# Finding the share of Ni replaced by Pd that gives NiGe (Pnma) a target lattice parameter c

Here I determine, with r2SCAN calculations in the unnamed code, the share of Ni replaced by Pd at which NiGe (Pnma) has a lattice parameter c of 6.036 Å within 0.020 Å. Only the settings 0, 25, 50, 75 and 100 % can be calculated here.

At 100 %, the first result is 6.276 Å.

At the extreme setting used first, the computed value is too high. The remaining settings lie on a single side, and 75 % is taken next. It gives 6.156 Å.

From a straight line through the last two points, the target should lie at about 50 %. The closest setting I can use is 50 %, and it gives 6.046 Å.

This result is within the tolerance, which ends the search after three runs.